## Pd (fcc): biaxial strain in the (110) plane required for a target density

The aim is the biaxial strain in the (110) plane that brings the density of Pd (fcc) to 12.22 g/cm³, within 0.02 g/cm³. Calculations with PBEsol in VASP 6.6.1 answer this. Runs exist for -3, -2, -1 and 0 % and for no other setting.

The first run, at -2 %, gives 12.34 g/cm³. The current value is too high, and stretching a crystal usually lowers its density. Accordingly, 0 % is tried next and yields 12.16 g/cm³.

A linear estimate from the last two runs puts the target at about -0.7 %. The nearest setting available is -1 %, which gives 12.26 g/cm³. The target of 12.22 g/cm³ falls between the results for -1 % and 0 %, two adjacent settings, and no available setting reaches it within tolerance. The closest run is -1 %, giving 12.26 g/cm³. Straight-line interpolation puts the target at roughly -0.6 %.